ZnGeN2 (P2_1/c): reaching a target volume per atom by varying the biaxial strain in the (001) plane

We vary the biaxial strain in the (001) plane for ZnGeN2 (P2_1/c). The goal is a volume per atom of 12.566 Å³, within 0.020 Å³. The calculations use MACE-MPA-0 in MACE 0.3.16. The runs are limited to -1.5, -0.75, 0, +0.75 and +1.5 %.

We begin with 0 %. This gives 12.440 Å³. The result so far is too low. We know that stretching a crystal usually gives it more volume. So the next run uses +1.5 %. It gives 12.689 Å³. The last two runs give a linear estimate of about +0.76 %. The nearest available setting is +0.75 %. There we get 12.564 Å³. The tolerance is met. The search took three runs in total.